For ZrTiSn2S8 (P2/m), the biaxial strain in the (001) plane is varied until the volume per atom equals 21.333 Å³ within 0.030 Å³. All runs use PBE+D3(BJ) in VASP. The available settings are limited to -0.8, 0, +0.8 and +1.6 %.

At +0.8 %, the first result is 21.552 Å³. The value so far is too high. Since stretching a crystal usually gives it more volume, -0.8 % was run next. It gave 21.155 Å³.

A linear estimate from the last two runs puts the target near -0.08 %. The closest setting available is 0 %, which gives 21.351 Å³. The target of 21.333 Å³ is met within the tolerance. The search is complete after three runs.